I wanted to find the share of Pd replaced by Ni at which FePd (R-3m) has a lattice parameter c of 12.985 Å (tolerance 0.004 Å), so I ran UPET with PET-OMat-S at several settings. Any run I do has to be at one of 0, 6.25, 12.5 and 25 %, as no other settings are possible.

My first run, at 6.25 %, gave 12.960 Å. This was too low. To see which way the value moves, I ran 25 % as well and got 12.900 Å. This made things worse, so I went the other way, to 0 %, and found 12.986 Å. Close enough to the target, so I stopped here. Interpolating between the runs, exactly 12.985 Å would be reached at about 0.24 %.

Below are all the runs I just described, in the order I made them.

| share replaced (%) | c (Å) |
|---|---|
| 6.25 | 12.960 |
| 25 | 12.900 |
| 0 | 12.986 |